# On the strain along [100] under uniaxial stress at which Nb2CN (P4/mmm) attains a set mean nearest-neighbour distance

At which strain along [100] under uniaxial stress does the mean nearest-neighbour distance of Nb2CN (P4/mmm) come to 2.2217 Å, within 0.0006 Å? Calculations with PBE, run in VASP, are used to answer this. Only the settings 0, +1.5, +3 and +4.5 % can be used for runs.

First, 0 % is tried, giving 2.2246 Å.

An extreme setting was used first and produced a result above the target. Only one side of the range is left to search. +3 % gave 2.2169 Å.

A straight line through the two latest results meets the target at about +1.1 %. The setting +1.5 % is taken as nearest and gives 2.2221 Å.

This result lies within the tolerance, so no further runs are needed. Total: three runs.

A summary of every run is given below, in the order of execution.

```
strain (%)  mean nearest-neighbour distance (Å)
0                                        2.2246
3                                        2.2169
1.5                                      2.2221
```